## Adjustment of biaxial strain in the (0001) plane to obtain a prescribed density for MoTeSe (P-6m2)

This section describes a search for the biaxial strain in the (0001) plane that brings the density of MoTeSe (P-6m2) to 7.906 g/cm³, with a tolerance of 0.030 g/cm³. All runs use LDA in CP2K. No setting other than -4.5, -3, -1.5 and 0 % can be used in a run.

The first run is made at 0 % and gives 7.575 g/cm³.

Because stretching a crystal usually lowers its density and the current value is too low, −1.5 % is chosen for the next run. It yields 7.742 g/cm³.

A straight line through the last two runs reaches the target at about −3.0 %. The nearest available setting, −3 %, is used next and gives 7.915 g/cm³.

The search therefore ends, the target of 7.906 g/cm³ having been reached within the tolerance after three runs.

The table below lists each run described above, in the order of execution.

<table>
<tr><th>strain (%)</th><th>density (g/cm³)</th></tr>
<tr><td>0</td><td>7.575</td></tr>
<tr><td>−1.5</td><td>7.742</td></tr>
<tr><td>−3</td><td>7.915</td></tr>
</table>